The question is at which pressure the volume per atom of TiWO5 (I4mm) comes to 16.0 Å³, within 0.1 Å³. The runs use PET-MAD-S 1.6+D3(BJ) in UPET. Runs are possible only at 0, 3, 6, 9 and 12 GPa.

At 12 GPa, the first run gives 15.7 Å³.

The value so far is too low. Since pressure lowers the volume per atom, the next setting is 9 GPa. It gives 16.0 Å³. The result is close enough to the target. No further run is needed.